For TaNb4N5 (P-6m2), we search for the strain along [0001] under uniaxial stress that gives a transverse strain of 0.5 %, within 0.1 %, using PET-OMAD-S as implemented in UPET 0.3.1. We compute this quantity only at -2, -1, +1 and +2 %.

We start at -1 % and obtain 0.2 %. The value so far is too low. Since a crystal that is stretched in one direction usually shrinks across it, the next run uses -2 %, which gives 0.5 %. With this value inside the tolerance around the target of 0.5 %, the search concludes.